Finding the strain along [110] under uniaxial stress at which TaP (I4_1md) reaches a target density

We sought the strain along [110] under uniaxial stress at which the density of TaP (I4_1md) reaches 11.43 g/cm³, within 0.01 g/cm³, using PBEsol calculations in SIESTA. Within this study, runs can be made at -0.8, 0, +0.8 and +1.6 % and at no other setting.

Our initial setting of 0 % gives 11.38 g/cm³.

At this stage the result was too low. It is known that stretching a crystal usually lowers its density, so -0.8 % was chosen next, giving 11.43 g/cm³. Since this result is within the tolerance, no further runs were needed. In total, the search took two runs.